Among 12 crystals of space group C2/m that contain lead, I searched for one with a mean nearest-neighbour distance of 2.582 Å, within 0.040 Å. The calculations used PBEsol in VASP 6.6.1, one candidate per run.

The mean atomic mass is already known for each candidate. Here it is:

```
candidate       mean atomic mass (u)
SiSnPb                        118.00
WPb2O5                         84.78
Lu2Pb2O7                       79.67
SnPb2TeS2                     120.80
LaTaPb2O6                      83.03
Cd3Pb9Te6Se4S2                139.48
Pb7Te6Se                      163.93
Pb6SeS5                       123.54
Ge5Pb                          95.06
Pb2SO5                         65.81
Pb7TeSe6                      146.56
Pb4TeSe2S                     143.30
```

Among crystals of space group C2/m that contain lead, a higher mean atomic mass mostly goes with a larger mean nearest-neighbour distance. That is what earlier results show. It guided my choice here.

The first candidate is Pb2SO5. Its mean nearest-neighbour distance comes out as 1.793 Å.

That is too low. So the next candidate has a higher mean atomic mass: SiSnPb, at 118.00 u. It gives 2.591 Å.

That settles it, after two runs in total.